Target: longitudinal speed of sound equal to 4.27 km/s within 0.20 km/s, among 11 crystals of space group Amm2. Method PBEsol, code VASP, one candidate per run. Each candidate already has a calculated volume per atom from earlier work. These are the values:

| candidate | volume per atom (Å³) |
|---|---|
| Al2In2SbAs2P | 26.2 |
| TiNbAl4 | 15.7 |
| HfPN3 | 14.2 |
| GaIn3Sb2P2 | 28.3 |
| CaZn3O4 | 13.6 |
| Zn4TeS3 | 21.3 |
| Al2In2SbAs3 | 26.9 |
| ZrPN3 | 14.5 |
| TiPN3 | 12.7 |
| Al2In2BiAs3 | 27.5 |
| AlB3Sb4 | 20.7 |

For crystals of space group Amm2, previous results show a trend: larger volume per atom, mostly lower longitudinal speed of sound. The choice of candidates follows it. I started with Al2In2SbAs3. Result: 4.49 km/s. Too high, so next a crystal with a larger volume per atom: Al2In2BiAs3 (27.5 Å³), which gives 4.11 km/s. Within tolerance: Al2In2BiAs3 gives 4.11 km/s. Total: two runs.